Among 16 point defects in crystals that contain antimony, one with a defect formation energy of 0.407 eV, within 0.090 eV, is wanted. The calculations are done with PET-MAD-S 1.6+D3(BJ) in UPET, candidate by candidate. The table below collects the maximum shift of a host atom of the candidates, taken from earlier calculations.

| candidate | crystal structure | defect | max. shift of a host atom (Å) |
|---|---|---|---|
| BiSbTe2Se | R3m | Te interstitial, cell of 36 atoms | 1.2 |
| Bi3SbTe6 | – | Te vacancy (site 1 of 6), sheet, cell of 19 atoms | 0.3 |
| Sb4Se3S3 | Pm | Sb vacancy (next to 3 S and 3 Se), cell of 39 atoms | 1.9 |
| Bi3Sb3Te8Se | Cm | Se-on-Te antisite (site 1 of 8), cell of 30 atoms | 0.1 |
| Sb2TeSe2 | R-3m | Sb vacancy, cell of 34 atoms | 0.2 |
| InSb3Se6 | R3m | Se vacancy (site 5 of 6), cell of 29 atoms | 0.3 |
| Bi2Sb4Te9 | Cm | Te vacancy (site 1 of 9), cell of 29 atoms | 0.4 |
| InSb3S6 | R3m | S vacancy (site 2 of 6), cell of 29 atoms | 0.4 |
| GaAlSb2 | Pm | Sb-on-Ga antisite (site 2 of 3), cell of 24 atoms | 0.2 |
| GaB2Sb2As | Imm2 | Ga-on-B antisite, cell of 30 atoms | 0.3 |
| Ga3Sb2As | I-4m2 | F interstitial, cell of 31 atoms | 0.2 |
| BiSbTe2S | R3m | Sb-on-Bi antisite, cell of 35 atoms | 0.1 |
| AlGaIn2SbAs3 | Pm | As-on-In antisite (next to 2 As and 2 Sb), cell of 32 atoms | 0.1 |
| Sb6Te4Se4S | Cm | Se vacancy (3-fold site), cell of 29 atoms | 0.6 |
| InSb3Te3Se3 | P1 | Te vacancy (next to 2 In and 1 Sb), cell of 29 atoms | 1.5 |
| Sb2Se3 | Pnma | Se-on-Sb antisite (5-fold site), cell of 40 atoms | 0.3 |

Earlier results for point defects in crystals that contain antimony show that those with a larger maximum shift of a host atom mostly have a higher defect formation energy. We use this to guide the choice of the next candidate.

We begin with the Te interstitial in BiSbTe2Se. Its defect formation energy comes out as 1.981 eV.

That is too high. Moving to a smaller maximum shift of a host atom, we take the Te vacancy in Bi2Sb4Te9, whose maximum shift of a host atom is 0.4 Å. Its result is 1.656 eV.

Too high. The next choice is the Sb-on-Bi antisite in BiSbTe2S, with a smaller maximum shift of a host atom of 0.1 Å, and it yields 0.349 eV.

That is close enough to 0.407 eV, and the search among the crystals is complete.